The question here: at what biaxial strain in the (0001) plane does the volume per atom of Ca6MgTl (R-3m) reach 33.54 Å³, within 0.10 Å³? We answer it with SevenNet-l3i5 calculations in SevenNet. In this set of calculations, runs are possible at -3, -1.5, 0, +1.5 and +3 % and nowhere in between.

A first run at 0 % comes out at 34.63 Å³.

We are too high at the moment. Recall that stretching a crystal usually gives it more volume. Following that, we try −3 % next, which gives 33.50 Å³.

That is within the tolerance, so the search ends here after two runs.